One of 12 films with (110) faces is to be identified whose ionisation energy comes to 6.92 eV, within 0.08 eV. The candidates are calculated in turn with LAK in VASP. All calculations use structures relaxed beforehand with r2SCAN. From earlier calculations, the band gap of the candidates is as follows.

| candidate | crystal structure | film | band gap (eV) |
|---|---|---|---|
| HgS(110) | zinc blende | 16.6 Å | 0.7 |
| TiCoBi(110) | half-Heusler | 4.2 Å | 0.3 |
| InAgSe2(110) | I-42d | 8.6 Å | 1.6 |
| TaAlO4(110) | I4_1md | 6.9 Å | 4.1 |
| BSi2As(110) | I-42d | 3.6 Å | 0.4 |
| BeSiAs2(110) | I-42d | 7.5 Å | 0.9 |
| GaP(110) | zinc blende | 5.8 Å | 0.9 |
| TiO2(110) | I4_1/amd | 6.7 Å | 2.7 |
| Cs2PtBr6(110) | Fm-3m | 15.0 Å | 1.7 |
| Ba2YNbO6(110) | Fm-3m | 6.0 Å | 2.5 |
| AlN(110) | zinc blende | 4.7 Å | 2.1 |
| Si2GeC(110) | I-42d | 3.5 Å | 0.9 |

Among films with (110) faces, a larger band gap has mostly gone with a higher ionisation energy in earlier results, and the choice is made accordingly.

Cs2PtBr6(110) is calculated first and gives 6.74 eV.

This is too low, so a crystal with a larger band gap is taken next: AlN(110), with a band gap of 2.1 eV. It gives 5.34 eV.

Against the expected tendency, AlN(110) lies further from the target than the previous candidate. The band gap is thus not the only factor, and the search goes on. Since the value is too low, the search moves to a larger band gap and takes TaAlO4(110) (4.1 eV), which yields 8.36 eV.

A linear estimate from the last two results puts the target near a band gap of 3.1 eV. The closest remaining candidate is TiO2(110), with 2.7 eV, which yields 6.88 eV.

Since this crystal matches the target of 6.92 eV, the search concludes with it.